Which of 13 crystals of space group Cm that contain selenium has a density of 4.99 g/cm³, within 0.10 g/cm³? To answer this, the density is calculated with PBE+D3(BJ) in GPAW 26.7.0 for one candidate after another.

Each candidate's mean atomic mass is already available and is shown in the table below.

<table>
<tr><th>candidate</th><th>mean atomic mass (u)</th></tr>
<tr><td>In6Te2Se3S</td><td>101.09</td></tr>
<tr><td>Ti2Se3S</td><td>60.78</td></tr>
<tr><td>GeSnBi4Se8</td><td>118.50</td></tr>
<tr><td>AlGa3Te2Se2</td><td>81.16</td></tr>
<tr><td>WMoSe2S2</td><td>83.64</td></tr>
<tr><td>MoSeS</td><td>68.99</td></tr>
<tr><td>ZrHfSnSe6</td><td>95.81</td></tr>
<tr><td>BiSb3Te5Se</td><td>129.12</td></tr>
<tr><td>ReMoSe4</td><td>99.67</td></tr>
<tr><td>In4TeSe2S</td><td>97.11</td></tr>
<tr><td>In4Se3S</td><td>91.03</td></tr>
<tr><td>GaInTeSe</td><td>97.78</td></tr>
<tr><td>Ta2NbTe4Se2</td><td>124.79</td></tr>
</table>

Among crystals of space group Cm that contain selenium, a higher mean atomic mass has mostly gone together with a higher density in earlier results, and the search uses this to choose the next candidate.

First, ReMoSe4 is calculated, giving 8.50 g/cm³.

The result is above the target. We therefore move to a crystal with a lower mean atomic mass, namely MoSeS (68.99 u), which gives 6.23 g/cm³.

This is too high, so the next candidate has a lower mean atomic mass: Ti2Se3S, whose mean atomic mass is 60.78 u. It gives 5.07 g/cm³.

This crystal meets the requirement, and the search ends here.